To find which of 9 crystals that contain tungsten has a density of 14.4 g/cm³ within 0.3 g/cm³, I calculated the density for one candidate at a time with r2SCAN in VASP 6.6.1.

For each candidate the mean atomic mass is already available:

<table>
<tr><th>candidate</th><th>structure</th><th>mean atomic mass (u)</th></tr>
<tr><td>TaWSi</td><td>Ima2</td><td>131.0</td></tr>
<tr><td>Co2Cu3IrWMo</td><td>Pm</td><td>97.6</td></tr>
<tr><td>Zr2WSiO8</td><td>R3m</td><td>43.5</td></tr>
<tr><td>CdWPb2O6</td><td>Imm2</td><td>80.7</td></tr>
<tr><td>W4MoN5</td><td>P-6m2</td><td>90.1</td></tr>
<tr><td>CaW2O6</td><td>P-31m</td><td>56.0</td></tr>
<tr><td>Ta2NbRu4W</td><td>P4mm</td><td>130.4</td></tr>
<tr><td>TaWSi4</td><td>P4/nmm</td><td>79.5</td></tr>
<tr><td>Nb2WCN2</td><td>I4mm</td><td>68.3</td></tr>
</table>

For crystals that contain tungsten, previous results suggest that the mean atomic mass and the density tend to rise together. So a candidate with a higher mean atomic mass is likely to have a higher density as well.

1. For Nb2WCN2, the first one tried, the density is 10.4 g/cm³.
2. To bring the value up, the next candidate needs a higher mean atomic mass. That is Co2Cu3IrWMo, with 97.6 u, which gives 12.8 g/cm³.
3. We are below the target, so I chose Ta2NbRu4W, which has a higher mean atomic mass (130.4 u). The calculation gives 13.8 g/cm³.
4. That is too low, so the next candidate should have a higher mean atomic mass: TaWSi, with 131.0 u. It gives 14.3 g/cm³.

So this crystal is the one, found after four runs.